This section looks for a crystal among 13 crystals that contain barium whose refractive index at 589 nm is 2.67, give or take 0.05. Candidates are calculated one by one with PBEsol in GPAW. The table below summarizes what earlier calculations give for the band gap of each candidate.

| candidate | band gap (eV) |
|---|---|
| Ba2BiSbO6 (R-3) | 1.81 |
| Ba3SnO4 (Amm2) | 1.48 |
| Ba2TaBiO6 (C2/m) | 2.33 |
| BaO (NiAs type) | 2.34 |
| BaPdPb2O4 (I4/mmm) | 0.00 |
| Ba2Cu2AsP (P-6m2) | 0.00 |
| Ba3PbO4 (Amm2) | 1.69 |
| Ba2PdPbO4 (I4/mmm) | 0.00 |
| BaSrAs2O6 (Cm) | 0.89 |
| BaSrP2O6 (Cm) | 1.13 |
| Ba3P2S8 (P-3m1) | 1.69 |
| Ba3AsPS8 (P3m1) | 1.00 |
| Ba3As2S8 (P-3m1) | 0.82 |

Looking at earlier results for crystals that contain barium, a larger band gap usually comes with a lower refractive index at 589 nm. The search makes use of this. Our first calculation, for BaO, yields 2.36. The last result is too low, which points to a crystal with a smaller band gap. For Ba3PbO4, with 1.69 eV, we get 2.66. This is the crystal we were looking for, so the search stops here.